For Sn6As3I2Cl (C2/m), the pressure that brings the lattice parameter c to 7.9070 Å within 0.0050 Å was sought through calculations with PBE in the unnamed code. Calculations can be performed only at the following settings: 0, 0.5, 1 and 1.5 GPa.

The first run, at 0 GPa, gave 7.9430 Å. Because pressure usually shortens the lattice parameters, a value that is too high indicates on which side the next setting should lie. Accordingly, 0.5 GPa was tried, with a result of 7.9056 Å. This lies within the tolerance, and the search was ended after two runs.